Finding the strain along [0001] under uniaxial stress that gives GaAlN2 (R-3m) the wanted density

The goal is a density of 5.885 g/cm³ for GaAlN2 (R-3m), within 0.005 g/cm³. We change the strain along [0001] under uniaxial stress and calculate the density with PBEsol, using VASP. Only the settings -0.8, 0, +0.8 and +1.6 % can be used for the runs.

Run 1 is at 0 %. We get 5.849 g/cm³. The value so far is too low. Since stretching a crystal usually lowers its density, we move to -0.8 %. It gives 5.885 g/cm³. This is within the tolerance, so the search ends.